For SrTiN2 (P4/nmm), we search for the pressure that brings the mean nearest-neighbour distance to 1.9882 Å, accepting any result within 0.0040 Å. All runs use PBEsol in SIESTA. Runs are available at 0, 5, 10, 15 and 20 GPa and at no other settings.

A first calculation at 0 GPa returns 2.0689 Å.

The value obtained so far is too high. Since pressure usually brings the atoms closer together, the next run uses 5 GPa, which gives 2.0432 Å.

Drawing a straight line through the last two points puts the target near 15.7 GPa. We run the closest available setting, 15 GPa, and obtain 2.0047 Å.

The linear estimate from the last two runs is about 19.3 GPa. The nearest setting we can use is 20 GPa, and it gives 1.9888 Å.

This is within the tolerance, so the search is complete.